# GeO2 (rutile): solving for the pressure at a given density

Find the pressure for which the density of GeO2 (rutile) is 6.37 g/cm³, to within 0.01 g/cm³. The density comes from r2SCAN+D3(BJ) calculations in GPAW. The available settings are 0, 1.5, 3 and 6 GPa. There are no runs at any other setting.

The first run is at 0 GPa and gives 6.24 g/cm³. Current value: too low. The physics says that pressure raises the density, so the next setting is 3 GPa, and it yields 6.31 g/cm³.

Draw a straight line through the last two points: it hits the target near 5.6 GPa. We take 6 GPa, the closest setting, and get 6.38 g/cm³. That meets the target of 6.37 g/cm³ within the tolerance, which ends the search.